### Dependence of the lattice parameter c of GaP (R-3m) on the share of P replaced by N

For GaP (R-3m), the share of P replaced by N is varied until the calculated lattice parameter c equals 5.8643 Å within 0.0500 Å. All runs use r2SCAN in the unnamed code. Calculations are available only at the settings 0, 16.7, 66.7, 83.3 and 100 %.

The search begins at 83.3 %, where the result is 5.9455 Å. A second point is needed, as the value is too high but one run cannot show which way to go. At 66.7 %, the result is 6.0811 Å. A straight line through the last two runs reaches the target at about 93 %. The nearest available setting is 100 %, which gives 5.8310 Å. At 100 %, the value of 5.8310 Å lies within the tolerance, so 100 % is the answer. In total, three runs were needed.

For reference, the runs described above are given below in the order in which they were made.

| share replaced (%) | c (Å) |
|---|---|
| 83.3 | 5.9455 |
| 66.7 | 6.0811 |
| 100 | 5.8310 |